**Reaching a target linear thermal expansion coefficient at 300 K in BaSnO3 (cubic perovskite) by adjusting the pressure**

This section asks what pressure brings the linear thermal expansion coefficient at 300 K of BaSnO3 (cubic perovskite) to 5.0 ×10⁻⁶/K. A tolerance of 0.3 ×10⁻⁶/K applies, and the calculations use PBEsol in Quantum ESPRESSO. The accessible settings are limited to 0, 5, 10 and 20 GPa.

The search begins at 0 GPa, which yields 9.9 ×10⁻⁶/K. The opening run, at an outermost setting, returned a value above the target. All remaining candidates lie on one side of it. The search continues with 5 GPa, which gives 7.9 ×10⁻⁶/K. Drawing a straight line through the two latest points places the target near 12.2 GPa. The run is made at 10 GPa, the nearest available setting, and gives 6.5 ×10⁻⁶/K. Fitting a straight line through the last two runs suggests about 15.4 GPa. At 20 GPa, the nearest available setting, the value is 4.8 ×10⁻⁶/K. This meets the target of 5.0 ×10⁻⁶/K within the tolerance. Four runs were needed in total.